At which share of In replaced by Ga does the volume per atom of In2CdO4 (spinel) come to 11.9 Å³, within 0.1 Å³? We determine this with PBE in Quantum ESPRESSO. Only the settings 0, 25, 50, 75 and 100 % are open to calculation.

The first run, at 25 %, gives 13.7 Å³. This lies above the target, and a single run does not show which way to go, so we make a second run at 50 %, which gives 13.1 Å³.

A straight line through the last two runs reaches the target at about 100 %. The nearest available setting is 100 %, and it gives 11.9 Å³. This is close enough to the target of 11.9 Å³, which ends the search after three runs.